The aim is to find the uniaxial strain along z at which the minimum direct gap of BN (wurtzite) comes to 7.86 eV, within 0.04 eV. Calculations with PBE in the unnamed plane-wave code are used for this. Only the settings 0, +0.6, +1.2, +1.8, +2.4 and +3 % are available for runs.

The first run, at +0.6 %, gives 8.21 eV. Since the result lies above the target and the direction is not yet known, a second run is made at +1.8 %, giving 7.86 eV. This agrees with the target of 7.86 eV within the tolerance. The search stops.